### Target maximum zone-centre phonon frequency without LO shift in crystals of space group Amm2

We search 9 crystals of space group Amm2 for a maximum zone-centre phonon frequency without LO shift of 484.1 cm⁻¹, within 20.0 cm⁻¹. One candidate is calculated at a time, with PET-OMat-S in UPET 0.3.1.

The table lists the mean atomic mass of each candidate. These values are already known.

```
candidate   mean atomic mass (u)
Zr2TiMoN2                   59.0
Fe3CoAuPd                   88.3
Ti3Ga2Pd3B                  68.1
YScSb4                     103.5
Ti3Nb2VN6                   38.7
Co5PtSi3                    63.8
Zr3Ta3Sb4                  130.4
Cu5RhMo2                    76.6
Si3Ge2PbC2                  57.6
```

For crystals of space group Amm2, earlier results link the two properties. Those with a higher mean atomic mass mostly have a lower maximum zone-centre phonon frequency without LO shift. The next candidate is chosen on this basis. First candidate: Cu5RhMo2. Result: 242.1 cm⁻¹. Below the target, so we move to a lower mean atomic mass. Si3Ge2PbC2 has 57.6 u and gives 781.1 cm⁻¹. A straight line through the last two results puts the target at a mean atomic mass of about 68.1 u. Among those left, Ti3Ga2Pd3B comes nearest (68.1 u). It gives 470.1 cm⁻¹. This is the one that was looked for. The search stops after three runs.